This search looked for the share of Ga replaced by Al at which ZnGa4CdO8 (C2/m) had a lattice parameter b of 5.96 Å, within 0.01 Å. All runs used MACE-MPA-0 in MACE 0.3.16. Only the settings 0, 25, 50, 75 and 100 % were accessible to the calculations.

A first run was made at 25 %. It gave 6.10 Å. This came out too high, but one run alone did not show the direction, so a second run followed at 0 %, giving 6.13 Å. The result moved further from the target, so the search switched direction to 75 %, giving 6.02 Å. Going further in the same direction, we ran the calculation at 100 % and obtained 5.96 Å. This was within the tolerance, and the search ended there.